The target is a density of 2.540 g/cm³ for Mg3AsP (Pmm2), within 0.005 g/cm³. The setting to vary is the biaxial strain in the (001) plane. Each run uses PBEsol in VASP. The search is limited to the settings 0, +1, +2 and +3 %.

The search begins at 0 %. This gives 2.612 g/cm³. The value so far is too high. We know that stretching a crystal usually lowers its density. The next setting is therefore +2 %. It gives 2.539 g/cm³. Target reached: at +2 %, the value is 2.539 g/cm³. The search needed two runs.